### Screening crystals that contain aluminium by volume per atom

Which of 13 crystals that contain aluminium has a volume per atom of 16.8 Å³, within 0.7 Å³? We calculated the volume per atom one candidate at a time with PBEsol in CP2K. The candidates and their known mean atomic mass are as follows.

```
candidate       structure  mean atomic mass (u)
LuAlO3             I4/mcm                    50
AlAuS2              P-3m1                    72
Al2In4B2Sb3As5         P1                    80
SrAlSnH              P3m1                    59
NbAlCuRu             Pmmm                    71
LaAl2InO6             R32                    40
Al4Sb3As            P-43m                    69
Al2InSb3             P3m1                    89
BaAlGe              P-6m2                    79
Cr2Al              I4/mmm                    44
AlIn3As3P             R3m                    78
Li2AlAg           Heusler                    37
AlGaCu2O4           P-3m1                    36
```

In earlier results for crystals that contain aluminium, the volume per atom was mostly larger where the mean atomic mass was higher. The search uses this as a guide. The first candidate is NbAlCuRu, whose volume per atom comes out as 14.5 Å³. Too low, so a higher mean atomic mass was needed next. AlIn3As3P, with a mean atomic mass of 78 u, yields 26.7 Å³. Joining the last two results by a straight line suggests a mean atomic mass of roughly 72 u. The closest remaining candidate is AlAuS2, at 72 u, which yields 17.1 Å³. This is within the tolerance, so the crystal sought has been found after three runs.